Using PBE in Quantum ESPRESSO 7.5, we look for the share of Cd replaced by Hg at which CdNi2Pb (P-6m2) reaches a formation energy of 0.047 eV/atom, allowing 0.002 eV/atom either way. The available settings are 0, 33.3, 66.7 and 100 %, and no others can be run.

Our first run is at 100 %, with a result of 0.077 eV/atom. With the first run at one end of the range and its value too high, the remaining choices all lie on one side. Running 33.3 % gives 0.048 eV/atom. This is close enough to the target of 0.047 eV/atom, which ends the search after two runs.